### A wanted change in volume per atom for H2C9S2N2Cl2 (P-1): finding the right pressure

A value of the pressure is looked for at which the change in volume per atom of H2C9S2N2Cl2 (P-1) lies within 0.4 % of −11.3 %. The calculations are done in VASP with HSE06+D3. It should be kept in mind that runs are possible at 0.5, 1, 1.5 and 2 GPa and at no other settings.

To begin with, a calculation is made at 1 GPa. It gives −7.1 %. This value is too high. From a single run it cannot be told in which direction to go, so a second run is made at 1.5 GPa. It gives −9.6 %. By a linear estimate through the last two points, about 1.84 GPa would be needed. The run is therefore made at 2 GPa, the nearest available setting, and gives −11.6 %. The result is close enough to the target, −11.3 %, and no further runs are needed. In total, three runs were made.